Which of 9 crystals of space group F-43m has a minimum direct gap of 4.61 eV, within 0.20 eV? We calculate the minimum direct gap with MS2 in GPAW 26.7.0, one candidate at a time.

The table lists the volume per atom of every candidate, taken from earlier calculations.

```
candidate  volume per atom (Å³)
LiZrAlPd                   15.8
SiGeO4                     19.2
ZrMnIrGe                   14.7
HfSiO4                     23.3
ZrSiO4                     23.4
TiSiO4                     20.8
HfMnIrGe                   14.5
LiHfAlPd                   15.5
TiMnIrGe                   13.2
```

Earlier results for crystals of space group F-43m show a trend: the volumes per atom and minimum direct gaps mostly rise together. This trend steers the choice of the next candidate.

The first calculation treats ZrSiO4 and yields 5.24 eV.

The value is too high. Next comes HfSiO4, with a smaller volume per atom of 23.3 Å³, and it gives 5.13 eV.

That is too high, so the next candidate has a smaller volume per atom: TiSiO4, at 20.8 Å³. It gives 4.70 eV.

The value falls within the tolerance, which makes this the crystal the search looks for.